## Finding the pressure that gives a target volume per atom for SrPbP (P-6m2)

Calculations with PBE in VASP were used to find the pressure at which the volume per atom of SrPbP (P-6m2) is 27.4 Å³, within 0.2 Å³. There are no runs outside 0, 2, 4 and 6 GPa, so intermediate settings cannot be checked.

I began at 0 GPa and got 30.0 Å³. The value so far is too high. Since pressure lowers the volume per atom, the next setting to try is 2 GPa, which gives 28.5 Å³. The last two runs, joined by a straight line, reach the target at roughly 3.5 GPa. At 4 GPa, the nearest possible setting, the result is 27.3 Å³. The target was 27.4 Å³, and this result is within the tolerance, which ends the search.